We look for a formation energy of -0.739 eV/atom, within 0.060 eV/atom, among 8 crystals of space group Pmm2. Each candidate gets its own optB88-vdW calculation in CP2K 2026.2. The table lists the volume per atom of each candidate from earlier calculations.

```
candidate   volume per atom (Å³)
Ti2TaNbN4                  10.21
TaW2MoS8                   18.73
TaW2MoTe8                  27.64
Hf2TaNbN4                  11.17
Zr2TaNbN4                  11.47
NbW3Te8                    27.62
TaNbC2                     11.69
ZrTiMo2Si4                 16.14
```

For crystals of space group Pmm2, volume per atom and formation energy mostly rise together in earlier results. A larger volume per atom thus points to a higher formation energy. This rule is limited to crystals of space group Pmm2.

1. The first candidate is Hf2TaNbN4. Its formation energy comes out at -1.707 eV/atom.
2. The result is below the target, so we pick a crystal with a larger volume per atom. This is TaW2MoS8, with 18.73 Å³. It yields -1.111 eV/atom.
3. Below target. We move to a larger volume per atom and calculate NbW3Te8, at 27.62 Å³. This gives -0.149 eV/atom.

The range from 18.73 Å³ to 27.62 Å³ is where the wanted volume per atom should lie. That range follows from the results so far and the rule that guided the search. It contains no untried candidate. The closest result was -1.111 eV/atom, for TaW2MoS8. The search ends here without a match.